### Adjusting the strain along [0001] under uniaxial stress to reach a target band gap in GaAlSb2 (R3m)

At which strain along [0001] under uniaxial stress does the band gap of GaAlSb2 (R3m) reach 0.248 eV? We allow a tolerance of 0.010 eV and find the answer with SCAN calculations in GPAW. The crystal structures used here were relaxed beforehand with a different method, PBEsol. We cannot choose any setting we like here. The only ones we can run are -2.25, -1.5, -0.75 and 0 %.

To start, we run the calculation at 0 %. It gives 0.389 eV. A value that is too high at an extreme setting narrows the search a good deal: only the settings on one side are left. Following this, we move on to -0.75 %. The calculation gives 0.329 eV. If we draw a straight line through the last two results, it meets the target at roughly -1.76 %. We take the closest available setting, -1.5 %, and get 0.247 eV. This is close enough to the target of 0.248 eV, so the search ends after three runs.